For WMo (P2_1/m), the thickness of a film with (001) faces is sought at which the density of states near the Fermi level comes to 1.07 states/eV per atom (within 0.02 states/eV per atom). Calculations with AM05 in SIESTA were used for this. Prior to these calculations, the geometries were relaxed using another method, PBE. Calculations can be carried out at 5.2, 10.4, 15.6 and 20.7 Å only.

The first run, at 15.6 Å, gives 0.63 states/eV per atom. The value is below the target. Since a single run does not show which way to go, a second one was made at 20.7 Å, giving 0.62 states/eV per atom. As the last step moved away from the target, a run at 10.4 Å on the opposite side was made. It yields 0.74 states/eV per atom. The direction was correct but the step was too short. At 5.2 Å, further along, 1.06 states/eV per atom is obtained. That lies within the tolerance, and no further runs were needed.